## Finding the number of layers that gives WSe2 (P6_3/mmc) a chosen band gap

This search concerns WSe2 (P6_3/mmc). We want its band gap to come to 1.268 eV, within 0.030 eV, by choosing the number of layers. Each setting is calculated with vdW-DF-C09 in SIESTA 5.4.2. The structures used here come from an earlier relaxation with rev-vdW-DF2. The calculations can be done only at 1, 2, 3 and 5 layers.

The first setting tried is 5 layers. It yields 1.133 eV. The first run used the setting at one end of the range, and its result was too low. Only settings on one side of it are left. The next run uses 2 layers. It gives 1.428 eV. The results at 2 layers and 5 layers lie on either side of the target. A run at 3 layers, between them, gives 1.248 eV. This value is close enough to the target. No further runs are needed.

The next table collects the runs described so far. They are listed in the order they were made.

```
layers  band gap (eV)
5               1.133
2               1.428
3               1.248
```